Task: find the pressure at which the mean nearest-neighbour distance of TiTaAl2 (Pmmm) reaches 2.809 Å, within 0.002 Å. Calculations with PBE in SIESTA. Runs are available only at 0, 1.5, 3 and 6 GPa.

First run at 0 GPa gives 2.825 Å. The result is too high, and pressure usually brings the atoms closer together. That points to 1.5 GPa, which was run next and gives 2.814 Å. Still short of the target. Further on at 6 GPa gives 2.783 Å. The results at 1.5 GPa and 6 GPa enclose the target, so 3 GPa is next. Result: 2.803 Å. Neither 1.5 GPa nor 3 GPa gives a value within tolerance, although the target of 2.809 Å lies between the two results and no setting exists between them. 1.5 GPa is nearer, at 2.814 Å. Interpolated setting for the target: about 2.2 GPa.